# Finding the number of layers at which GeSe (Pnma) reaches a target minimum direct gap

To find the number of layers that gives GeSe (Pnma) a minimum direct gap of 1.12 eV (within 0.01 eV), I ran a series of vdW-DF-cx calculations in VASP 6.6.1. All structures used here come from an earlier relaxation with rev-vdW-DF2. Runs can be set up at 1, 2, 3 and 4 layers, but not at any setting other than these.

I started at 2 layers, which gives 0.97 eV.

This is too low. One run does not show which direction to move in, so the second run is at 4 layers, giving 0.86 eV.

The direction was wrong. Going the other way, to 1 layer, the result is 1.12 eV.

That is within tolerance of the target, so the search stops here.